Which of 9 single layers has an electron affinity of 4.78 eV, within 0.07 eV? To answer this, the candidates are calculated one at a time with HSEsol in the unnamed code. Before these calculations, the structures were relaxed with PBEsol. For each candidate, the band gap is already known from earlier calculations. The following table gives these values.

| candidate | band gap (eV) |
|---|---|
| CrBrO | 2.898 |
| In2Sb4Te9 | 0.381 |
| AlBr3 | 5.250 |
| Cr2BrClO2 | 3.101 |
| CrClO | 3.303 |
| Bi2Sb4Te9 | 1.122 |
| Sc2Sb4Te9 | 1.167 |
| Y2Sb4Te9 | 1.440 |
| PbSeO3 | 4.882 |

Earlier work on single layers gives a rule. A larger band gap mostly means a smaller electron affinity. The search follows this rule. The first calculation is for CrBrO. Its electron affinity is 4.03 eV. This is too low. So the next candidate should have a smaller band gap. It is Y2Sb4Te9, with a band gap of 1.440 eV. It gives 4.07 eV. Since this is too low, In2Sb4Te9 is chosen next. Its band gap, 0.381 eV, is smaller. It gives 4.77 eV. This is the crystal that was looked for. The search ends here.